## Selection from crystals of space group P4mm by formation energy

Using SevenNet 0.13.0 with SevenNet-0, the formation energy was computed candidate by candidate to find which of 11 crystals of space group P4mm comes to -1.3180 eV/atom within 0.0700 eV/atom.

The mean nearest-neighbour distance of each candidate, known from earlier calculations, is listed in the following table.

```
candidate,mean nearest-neighbour distance (Å)
Mn3Fe3Ni2,2.411
Al5CoNi3Cu,2.493
Li2Fe2AsP,2.392
K3Nb2BiO9,2.204
Al4NiRhIr2,2.576
LiSnO3,2.052
HfTi2Ge3O9,1.967
HfCrW2N2,2.116
BaSrZrTiO6,2.173
MnAl4CoNi4,2.476
CaYCuAgO5,2.129
```

The choice of candidates was guided by earlier results for crystals of space group P4mm, in which those with a larger mean nearest-neighbour distance mostly show a higher formation energy. To begin, Mn3Fe3Ni2 is taken, giving a formation energy of 0.0307 eV/atom. Too high. A crystal with a smaller mean nearest-neighbour distance is chosen, HfCrW2N2 (2.116 Å), and gives -0.6986 eV/atom. As the value is above the target, HfTi2Ge3O9 is chosen next for its smaller mean nearest-neighbour distance of 1.967 Å, and it gives -2.2586 eV/atom. Next, LiSnO3 is chosen, since its mean nearest-neighbour distance of 2.052 Å lies nearest to 2.057 Å, where a straight line through the last two results meets the target. It gives -1.3168 eV/atom. The search thus ends with this crystal, which meets the target within the tolerance.